Here the search runs over 13 crystals that contain indium. The aim is a band gap of 1.343 eV, within 0.060 eV, and each candidate is calculated separately with G0W0@HSE06 in VASP. A word on the structures: they were relaxed with HSE06 before the calculations reported here. The table below gives the mean atomic mass of each candidate, which is known beforehand.

| candidate | mean atomic mass (u) |
|---|---|
| Sc4AlInN6 (Cmmm) | 33.8 |
| Sc2InN3 (I4/mmm) | 41.1 |
| In2Ag2TeSe3 (C2) | 101.2 |
| InAlN2 (P3m1) | 42.5 |
| Al3InP4 (Amm2) | 40.0 |
| Sc2InN3 (C2/c) | 41.1 |
| AlInAs2 (P3m1) | 72.9 |
| InAlSb2 (P3m1) | 96.3 |
| Al4InSb4P (I-4) | 74.1 |
| NbInO4 (P2/c) | 45.3 |
| GaInAg2TeSe3 (P1) | 95.6 |
| InB4Sb4P (I-4) | 67.6 |
| CuInS2 (I-42d) | 60.6 |

Earlier results for crystals that contain indium show that those with a higher mean atomic mass mostly have a smaller band gap. This guides the choice of the next candidate.

Starting with NbInO4, we find a band gap of 5.367 eV.

Since the value is too high, the next candidate is In2Ag2TeSe3, with a higher mean atomic mass of 101.2 u. Its result is 0.988 eV.

A linear estimate from the last two results places the target near a mean atomic mass of 96.7 u. The closest candidate left is InAlSb2, with 96.3 u. It yields 1.352 eV.

This crystal satisfies the search, which ends here after three runs.